This section searches 11 crystals of space group I4/mmm for one with a maximum instantaneous d-shell moment of 0.73 μB within 0.04 μB. Each candidate's maximum instantaneous d-shell moment is calculated in turn with PBEsol+DMFT, using w2dynamics. Structural relaxation was carried out separately, with r2SCAN, before the present calculations were run. The calculations assume a paramagnet at 600 K. The candidates and their maximum lasting d-shell moment, as obtained in earlier calculations, are tabulated below.

| candidate | max. lasting moment of a d shell (μB) |
|---|---|
| VCu8 | 2.78 |
| Ba2NbO4 | 0.38 |
| CaNi2Ge2 | 0.07 |
| TaPd8 | 0.03 |
| VW2 | 0.07 |
| V2Ga | 0.31 |
| TiTaGe | 0.12 |
| TiSi2 | 0.16 |
| CoNi3 | 1.38 |
| Sr2VO4 | 0.68 |
| V2W | 0.22 |

Previous results show a tendency, within crystals of space group I4/mmm, for a larger maximum lasting d-shell moment to go with a larger maximum instantaneous d-shell moment. This informs the order in which candidates are examined.

Starting with V2Ga gives a maximum instantaneous d-shell moment of 1.90 μB. With the value above the target, a candidate with a smaller maximum lasting d-shell moment is needed, and TaPd8 (0.03 μB) gives 0.73 μB. This crystal is therefore the one being looked for.